Finding the biaxial strain in the (0001) plane that sets the volume per atom of Cd3SeS2 (P3m1)

Worked exercise: using PET-MAD-S 1.6+D3(BJ) in UPET 0.3.1, determine the biaxial strain in the (0001) plane for which the volume per atom of Cd3SeS2 (P3m1) equals 26.06 Å³ to within 0.04 Å³. Runs are available at -3, -2, -1 and 0 % only, so the answer must be sought among these settings.

Starting at -3 %, the result is 25.20 Å³. It is known that stretching a crystal usually gives it more volume. With the present result too low, that points us towards -1 %, and the calculation there gives 25.77 Å³. Drawing a straight line through the two most recent results, we expect the target near 0.0 %. We therefore run at 0 %, the closest setting to hand, and obtain 26.03 Å³. That result is close enough to the target of 26.06 Å³, and the search ends after three runs.